For TaNb4N5 (C2/m), which pressure gives a lattice parameter a of 10.33 Å within 0.01 Å? Calculations with optB88-vdW in SIESTA decide. The admissible settings are 0, 5, 10 and 15 GPa, and no others.

Run 1 (0 GPa): 10.47 Å. The value is too high. Given that pressure usually shortens the lattice parameters, the appropriate next setting is 5 GPa. The run with 5 GPa gives 10.42 Å. The last two runs, joined by a straight line, put the target near 14.0 GPa. Run at 15 GPa, the closest available: 10.33 Å. The result lies within the tolerance around the target 10.33 Å. The search stops after three runs.

All runs described above are listed below in the order in which they were made.

```
pressure (GPa)	a (Å)
0	10.47
5	10.42
15	10.33
```